**Finding a crystal among crystals with the Heusler structure that has the wanted minimum optical phonon frequency**

To find a minimum optical phonon frequency of 93.93 cm⁻¹ within 3.00 cm⁻¹ among 14 crystals with the Heusler structure, we calculated the candidates one at a time with PET-OMAD-S in UPET. Earlier calculations have already provided the mean nearest-neighbour distance for all candidates. They are:

| candidate | mean nearest-neighbour distance (Å) |
|---|---|
| TiAlAu2 | 2.760 |
| NbAlCu2 | 2.616 |
| Sc2PdPt | 2.822 |
| ScAlCu2 | 2.653 |
| TiInAu2 | 2.839 |
| LuPd2Sn | 2.867 |
| TiZnPd2 | 2.657 |
| LuNi2Sn | 2.735 |
| TiGaAu2 | 2.762 |
| LiAg2Si | 2.670 |
| LuRu2Sn | 2.796 |
| LiAlAg2 | 2.701 |
| ScGaPd2 | 2.725 |
| ZrAlCu2 | 2.672 |

Since earlier results for crystals with the Heusler structure show a larger mean nearest-neighbour distance mostly going with a lower minimum optical phonon frequency, the search follows that pattern when choosing candidates. Starting with NbAlCu2, we get 140.82 cm⁻¹. The result is above the target, so the next candidate should have a larger mean nearest-neighbour distance. TiAlAu2, with 2.760 Å, comes out at 78.53 cm⁻¹. Drawing a straight line through the last two points, the target should sit near a mean nearest-neighbour distance of 2.724 Å. ScGaPd2 is nearest among those left, with 2.725 Å, and comes out at 94.55 cm⁻¹. This crystal is the one we were after, and the search ends.